We seek the biaxial strain in the (010) plane for which the calculated mean nearest-neighbour distance of La2TiO5 (Pnma) equals 2.0675 Å within 0.0010 Å. All runs use SevenNet-0 in SevenNet. For this question, the available settings are -2, -1, 0, +1 and +2 % only.

The search starts at +1 %. The result there is 2.0916 Å. Result so far: too high. Physical basis for the next step: stretching a crystal usually moves its atoms apart. Next setting: 0 %, giving 2.0847 Å.

A linear estimate gives about -2.5 %. The next run uses the nearest available setting, -2 %, and yields 2.0674 Å. This agrees with the target of 2.0675 Å to within the tolerance, which ends the search after three runs.